# A survey of crystals of three elements for a chosen mean nearest-neighbour distance

The task is to find, among 15 crystals of three elements, a crystal with a mean nearest-neighbour distance of 2.709 Å, give or take 0.040 Å. Calculations with r2SCAN+D4, carried out in VASP, are made for one candidate after another.

The mean atomic mass is already known for every candidate, and the table below lists it.

```json
[
  {"candidate": "Sb2TeSe2 (R3m)", "mean atomic mass (u)": 105.8},
  {"candidate": "NaMgSb (P4/nmm)", "mean atomic mass (u)": 56.4},
  {"candidate": "LiAlO2 (R-3m)", "mean atomic mass (u)": 16.5},
  {"candidate": "MgZn3Te4 (P3m1)", "mean atomic mass (u)": 91.4},
  {"candidate": "SiTeS (Ima2)", "mean atomic mass (u)": 62.6},
  {"candidate": "InAlSb2 (P3m1)", "mean atomic mass (u)": 96.3},
  {"candidate": "MgCd2S3 (P3m1)", "mean atomic mass (u)": 57.6},
  {"candidate": "Cd4Se3S (P-43m)", "mean atomic mass (u)": 89.8},
  {"candidate": "Si2TeS3 (Cm)", "mean atomic mass (u)": 46.7},
  {"candidate": "NaInBr4 (P3m1)", "mean atomic mass (u)": 76.2},
  {"candidate": "Ga2AsP (P-4m2)", "mean atomic mass (u)": 61.3},
  {"candidate": "ZnCdTe2 (P3m1)", "mean atomic mass (u)": 108.2},
  {"candidate": "Al7GaN8 (Pmm2)", "mean atomic mass (u)": 23.2},
  {"candidate": "BiTeI (P6_3mc)", "mean atomic mass (u)": 154.5},
  {"candidate": "MgHgO2 (P3m1)", "mean atomic mass (u)": 64.2}
]
```

Since earlier results for crystals of three elements show that a higher mean atomic mass mostly goes with a larger mean nearest-neighbour distance, the mean atomic mass of each candidate serves as a guide in choosing which one to try.

Taking SiTeS first, we obtain 2.266 Å.

Being below the target, the result points toward a higher mean atomic mass, so we calculate Sb2TeSe2 (105.8 u) and find 2.904 Å.

Drawing a straight line through the two latest results, we expect the target near a mean atomic mass of 92.6 u. The closest remaining candidate is MgZn3Te4 (91.4 u), which yields 2.654 Å.

The linear estimate based on the two most recent results is a mean atomic mass of about 94.6 u. InAlSb2 comes closest among the remaining crystals, at 96.3 u, and gives 2.710 Å.

Because this result meets the target of 2.709 Å within the tolerance, this crystal is the one the search was after.